## Which of the crystals that contain chlorine has the minimum direct gap we want

So we have 14 crystals that contain chlorine to pick from. Target minimum direct gap: 5.677 eV, tolerance 0.200 eV. Calculations are rSCAN in Quantum ESPRESSO 7.5, one crystal at a time. Before these runs, the structures had already been relaxed, using PBEsol. What we know going in is the mean atomic mass of every candidate:

```
candidate   structure  mean atomic mass (u)
NaAgCl2        P4/mmm                 50.44
AgCl        rock salt                 71.66
Cs2KLiCl4        P4mm                 56.71
Cs2AgAuCl6     I4/mmm                 78.34
Hg2P3Cl          C2/c                 88.26
RbAgCl2        P4/mmm                 66.06
Ag2ICl           P3m1                 94.52
SrCaPCl        P4/mmm                 48.53
Li2ICl           P3m1                 44.06
LiCl        rock salt                 21.20
CaBrCl           P2/m                 51.81
CsRbCl2        P4/mmm                 72.32
LiAgCl2        P4/mmm                 46.43
KCl         rock salt                 37.27
```

Here is a useful trend. Among crystals that contain chlorine, when the mean atomic mass is higher, the minimum direct gap is mostly smaller. Earlier results show this. We follow it. The first run is RbAgCl2, and it gives 2.917 eV. Too low. So next we want a lower mean atomic mass. That's KCl, at 37.27 u. It gives 5.749 eV. That is within the tolerance of the target. So we have found it, after two runs.